Search among crystals of space group P4/nmm for a crystal with a prescribed elastic constant C12

We sought which of 16 crystals of space group P4/nmm has an elastic constant C12 of 87.3 GPa, within 6.0 GPa, calculating the elastic constant C12 one candidate at a time with SevenNet-l3i5 in SevenNet. Earlier calculations provide the mean nearest-neighbour distance for every candidate, as summarized below.

| candidate | mean nearest-neighbour distance (Å) |
|---|---|
| ZnAlFe2Co4 | 2.45 |
| Pt2Sb | 2.73 |
| AlInFe2Co4 | 2.50 |
| ZrWN | 2.29 |
| PdIrGe | 2.48 |
| SrZn2Ga2 | 2.73 |
| Lu2BiN | 2.45 |
| ZrNbC2 | 2.26 |
| In2PF | 2.57 |
| ThTeO | 2.72 |
| SrAlP | 2.52 |
| CaZn2Ga2 | 2.67 |
| ThSeO | 2.65 |
| ThSO | 2.60 |
| Gd2BiN | 2.52 |
| NiIrGe | 2.38 |

Among crystals of space group P4/nmm, a larger mean nearest-neighbour distance has mostly gone with a lower elastic constant C12 in earlier results, and the choice of candidates is guided by this.

The first candidate is Lu2BiN, with a calculated elastic constant C12 of 169.1 GPa.

As the result is too high, CaZn2Ga2 was taken next because of its larger mean nearest-neighbour distance, 2.67 Å, and it gives 44.4 GPa.

On a linear estimate from the two most recent results, the target corresponds to a mean nearest-neighbour distance near 2.59 Å. The closest remaining candidate is ThSO, at 2.60 Å. Its result is 88.0 GPa.

Since this lies within the tolerance, this crystal is the one that was looked for, and three runs were needed in all.